Among 14 point defects in crystals that contain selenium, a crystal with a change in volume per atom of 1.41 % within 0.09 % is sought. The candidates are calculated one after another with PET-MAD-S 1.6+D3(BJ) in UPET 0.3.1. The following table lists the candidates together with their distance to the site's neighbours, taken from earlier calculations.

| candidate | crystal structure | defect | mean distance to neighbours (Å) |
|---|---|---|---|
| Cd4Se3S | P-43m | Te-doped, cell of 32 atoms | 2.785 |
| Zr2TiSe3S3 | P3m1 | Bi-doped, cell of 36 atoms | 2.754 |
| BiSb3Te5Se | R3m | I-doped, cell of 40 atoms | 3.217 |
| WTeSe | Cm | Nb-doped, cell of 24 atoms | 2.724 |
| Sn4Se3S5 | P3m1 | Sb-doped, cell of 36 atoms | 2.625 |
| Mo2TeSe3 | P3m1 | As-doped, −3% biaxial strain in the (0001) plane, cell of 24 atoms | 2.537 |
| Sb2Se3 | Pnma | 8.33% As | 2.691 |
| MoSeS | R3m | Br-doped, −3% biaxial strain in the (0001) plane, cell of 36 atoms | 2.569 |
| GaIn3Se2S2 | P3m1 | As-doped, cell of 32 atoms | 2.567 |
| Hf3SeS5 | P3m1 | 5% Bi | 3.026 |
| HfSe2 | CdI2 type | As-doped, −1% biaxial strain in the (0001) plane, cell of 27 atoms | 2.602 |
| Sb4Te5Se | R3m | 6.67% As | 2.729 |
| ZrHf3Se4S4 | P3m1 | P-doped, cell of 36 atoms | 2.512 |
| WMoSe2S2 | Pm | P-doped, cell of 24 atoms | 2.423 |

In earlier results for point defects in crystals that contain selenium, crystals with a larger distance to the site's neighbours were mostly found to have a larger change in volume per atom, and this was taken into account in choosing the next candidate.

1. The first crystal examined is P-doped WMoSe2S2, and its change in volume per atom is -0.11 %.
2. The value is too low, and Sb4Te5Se with 6.67% As, having a larger distance to the site's neighbours of 2.729 Å, is therefore examined. It gives -1.72 %.
3. The rule of thumb is not borne out by Sb4Te5Se with 6.67% As, whose result lies further from the target. Factors other than the distance to the site's neighbours are evidently involved, and further candidates are calculated. To raise the result, a crystal with a larger distance to the site's neighbours is selected: I-doped BiSb3Te5Se (3.217 Å). Its calculation yields 1.41 %.

The target of 1.41 % is reached within the tolerance, and the search was completed after three runs with this crystal.